For 10 crystals that contain nitrogen, the band gap is calculated successively with PBE in ABINIT 10.8.3 until one is found with a value of 1.035 eV, within 0.060 eV. Structural relaxation preceded these calculations and was performed with PBEsol. The following table lists the candidates together with their mean atomic mass, which is already known.

```
candidate         mean atomic mass (u)
Zr3N4 (I-43d)                       47
B3P2N (Imm2)                        18
YAl2InN4 (Pmmm)                     39
NbMoN2 (P-6m2)                      54
GaIn7N8 (Pmm2)                      62
Si2N2O (Cmc2_1)                     20
Sc3AlN4 (I4/mmm)                    27
ScAlIn2N4 (Pm)                      45
WN (WC type)                        99
ZrHfN2 (P-6m2)                      74
```

For crystals that contain nitrogen, the band gap has been found in most cases to decrease as the mean atomic mass increases, which informs the selection of the next candidate.

1. The first calculation concerns NbMoN2 and yields a band gap of 0.000 eV.
2. This result is too low, so a crystal with a lower mean atomic mass is taken next: YAl2InN4, whose mean atomic mass is 39 u. It gives 0.975 eV.

This crystal thus satisfies the condition of the search, which ends here.